At which strain along [010] under uniaxial stress does Ga8Te3Se3S2 (Cm) attain a minimum direct gap of 0.43 eV, within a tolerance of 0.02 eV? Calculations with PBE+D3(BJ) in GPAW 26.7.0 are used to answer this. The set of admissible settings is restricted to 0, +1.5, +3 and +4.5 %.

At 0 %, the starting point, the calculation returns 0.65 eV.

With the first run placed at the limit of the range and its value above the target, the choice of direction is fixed. The workflow proceeds to +3 %, for which the result is 0.43 eV. This value agrees with the target of 0.43 eV within the tolerance, so no further run is required.